**Candidates for a target maximum zone-centre phonon frequency without LO shift among crystals of three elements**

Among 9 crystals of three elements, a crystal with a maximum zone-centre phonon frequency without LO shift of 244.2 cm⁻¹ ± 10.0 cm⁻¹ is sought. Candidates are calculated one by one with PBEsol in VASP 6.6.1. Earlier calculations give the following values of the volume per atom for the candidates.

| candidate | volume per atom (Å³) |
|---|---|
| Sr3SiO (Pm-3m) | 24.9 |
| YIn4N5 (I4/m) | 12.9 |
| KTaSe3 (cubic perovskite) | 25.7 |
| MgNiSb (half-Heusler) | 18.1 |
| Al2PtIr (P4/mmm) | 13.9 |
| RbAu3Se2 (P-3m1) | 28.0 |
| Zn3HgSe4 (P3m1) | 23.9 |
| HfTiN2 (R3m) | 13.1 |
| Zr3TiSe8 (P-43m) | 22.7 |

The selection uses a trend seen in earlier results for crystals of three elements: a larger volume per atom mostly comes with a lower maximum zone-centre phonon frequency without LO shift.

First, HfTiN2 is calculated, giving 556.1 cm⁻¹.

Since the result exceeds the target, the search turns to RbAu3Se2, whose volume per atom is larger, at 28.0 Å³. Its result is 247.1 cm⁻¹.

With a deviation from 244.2 cm⁻¹ inside the tolerance, this crystal is the one sought.